**Tuning the strain along [110] under uniaxial stress to reach a chosen mean nearest-neighbour distance for Nb3Pt (Pm-3n)**

The exercise asked at which strain along [110] under uniaxial stress the mean nearest-neighbour distance of Nb3Pt (Pm-3n) reached 2.6614 Å, within 0.0008 Å. Calculations with PET-OMat-S in UPET were used to answer it. Runs could be carried out only at -2, -1, 0, +1 and +2 %, so the search was restricted to these settings.

The first run, at 0 %, gave 2.6767 Å. At this stage the value was too high. It is known that stretching a crystal usually moves its atoms apart. The search therefore continued with -1 %, and the result was 2.6689 Å. The linear estimate from the last two runs was about -2.0 %. The closest setting available was -2 %, and it gave 2.6614 Å. This was within the tolerance of the target, and the search ended after three runs.